Among 12 crystals of four elements, one with a minimum direct gap of 2.62 eV (tolerance 0.10 eV) is sought. Each candidate is calculated separately, RPBE in SIESTA. Structures were relaxed beforehand with PBE.

Already available for all candidates is the mean atomic mass:

```
candidate   structure  mean atomic mass (u)
Zr2HfGeS8        Pmm2                 57.50
Ca2TaSbO6        I4/m                 47.89
ZrHfSi2O8          Pm                 37.82
Mg2ZnCd4S7       R-3m                 56.29
LaYSc2O6       P4/mmm                 41.37
ZnCdPb6Se8       P2/m                128.30
ZrHfTi2O8          Pm                 41.12
Cd2HgSeS2        P3m1                 94.75
Ca2ScTaO6        I4/m                 40.21
Ba2TiSnO6        Pmm2                 53.72
Li16Ta2N8O        R-3                 22.26
Sc2TiSiO7          Cm                 25.26
```

In earlier results for crystals of four elements, mean atomic mass and minimum direct gap mostly move in opposite directions: a higher mean atomic mass goes with a smaller minimum direct gap. The next candidate is chosen on that basis. The first candidate is Ca2TaSbO6. Its minimum direct gap comes out as 1.70 eV. To bring the value up, Sc2TiSiO7 is chosen for its lower mean atomic mass (25.26 u). Result: 4.06 eV. Drawing a straight line through the last two results gives about 39.07 u for the mean atomic mass. Of those left, Ca2ScTaO6 (40.21 u) is nearest: 3.63 eV. Too high, so a crystal with a higher mean atomic mass is next: LaYSc2O6 (mean atomic mass 41.37 u). It gives 2.63 eV. The result is close enough to 2.62 eV, and the search ends with this crystal.